Calculations with PBEsol in the unnamed code are used to find at which pressure the c-axis phonon-limited resistivity at 300 K of TiAl3 (I4/mmm) comes to 8.6 μΩ cm, within 0.1 μΩ cm. Calculations can be done at 0, 3, 6 and 9 GPa only.

A first calculation at 0 GPa yields 10.5 μΩ cm. The starting setting was at the edge of the range, and its value is too high. So the search can only move one way. Next is 6 GPa, with a result of 9.0 μΩ cm. A straight line through the last two runs reaches the target at about 7.6 GPa. The nearest available setting is 9 GPa. It gives 8.4 μΩ cm. The search ends without a match. The target of 8.6 μΩ cm sits between the results for 6 GPa and 9 GPa. These settings are adjacent, and neither result is close enough. The best is 9 GPa, giving 8.4 μΩ cm. Interpolating linearly gives an estimate of about 8.0 GPa.